Finding the strain along [0001] under uniaxial stress that gives BiTeCl (P6_3mc) a chosen band gap

What strain along [0001] under uniaxial stress brings the band gap of BiTeCl (P6_3mc) to 1.92 eV? We accept anything within 0.01 eV and find it with G0W0@PBE calculations in ABINIT 10.8.3. The geometry of each crystal comes from an earlier relaxation with r2SCAN+D3(BJ). The settings we can run are -0.75, 0, +0.75 and +1.5 %, and those are the only ones available to us.

We begin at 0 %, which gives 1.83 eV. The result is too low, and we need a second point to know which way to move. At +1.5 % we get 1.92 eV. That is within the tolerance, and the search stops after two runs.